The task: among 13 crystals that contain iron, find one with a shear modulus of 76.5 GPa, give or take 4.0 GPa. Each candidate is calculated separately with PET-OMat-S, using UPET 0.3.1. From earlier calculations we already know the volume per atom of every candidate:

| candidate | volume per atom (Å³) |
|---|---|
| Fe2NiPdPt2 (Cm) | 13.050 |
| ZrFe2Ge2 (I4/mmm) | 14.973 |
| FeCo2PtB4 (Pm) | 8.563 |
| Zn5FeTe6 (P3m1) | 29.509 |
| FeSbO3 (R3m) | 13.785 |
| HfMn3Fe3SiGe5 (P2) | 13.742 |
| MnFeNi3Cu3 (P-4m2) | 11.647 |
| TaFeO4 (Cmcm) | 13.467 |
| Fe3Co3Pd (R3) | 11.990 |
| MnFeNiPt (Cmmm) | 12.120 |
| La4MnFe3Si4 (I-42m) | 20.448 |
| HfFePdSi2 (I-4m2) | 14.631 |
| TlFe3Se3 (P6_3/m) | 21.827 |

Earlier results for crystals that contain iron show that those with a larger volume per atom mostly have a lower shear modulus. We use this to guide the choice. We start with HfMn3Fe3SiGe5, which gives 85.8 GPa. Since the result exceeds the target, the next candidate has a larger volume per atom. This is HfFePdSi2 (14.631 Å³), which gives 76.8 GPa. The result is close enough, so the search can stop here with this crystal.